At which shear strain between [0001] and [1-100] does the band gap of LaSc2RuO6 (R3) come to 0.523 eV, within 0.003 eV? This is answered by r2SCAN calculations carried out in the unnamed code. Structures relaxed beforehand with PBEsol were used. Only 0, +2.25, +4.5 and +6.75 % are supported as settings for new runs.

The calculation at 0 % yields 0.000 eV.
With the end of the range already tried and found too low, the remaining settings all lay on one side. Of these, +2.25 % was chosen next. It gave 0.516 eV.
Since the target has not yet been reached in this direction, +4.5 % is taken next, with the result 0.524 eV.
This result lies within the tolerance of the target value, so no further runs were made.
From interpolation between the runs, about +4.22 % would give exactly 0.523 eV.

All runs described above are listed below in the order in which they were made.

```
strain (%)  band gap (eV)
0                   0.000
2.25                0.516
4.5                 0.524
```